### Finding the share of Mo replaced by Nb that gives MoS2 (P6_3/mmc) a chosen Poisson's ratio

Here the share of Mo replaced by Nb serves as the setting to be tuned. The goal is a Poisson's ratio of 0.2985 for MoS2 (P6_3/mmc), within 0.0040, as calculated with r2SCAN+D3(BJ) in the unnamed code. Each calculation must use one of the settings 0, 25, 50 and 100 %. Settings outside this list are not available.

The first run, at 25 %, gives 0.2360. Since the value is too low and one run gives no direction, the next run is at 50 %. It yields 0.2507. The result moved toward the target without reaching it. A run further along, at 100 %, gives 0.2991. This value is within the tolerance. The search ends after three runs. Interpolation between the calculated points gives about 99.4 % for exactly 0.2985.